### TaNbSe3 (P2_1/m): solving for the strain along [010] under uniaxial stress that yields a given volume per atom

The question here is at which strain along [010] under uniaxial stress the volume per atom of TaNbSe3 (P2_1/m) reaches 19.28 Å³, within 0.03 Å³. We answer it with PET-OMAD-S calculations in UPET 0.3.1. You can choose from -3, -1.5, 0, +1.5 and +3 %. Other settings cannot be run.

We start at 0 % and get 19.56 Å³. The current result is too high. It is known that stretching a crystal usually gives it more volume, so the search continues with −3 %. This gives 19.29 Å³. This meets the target within the tolerance. The search took two runs in total.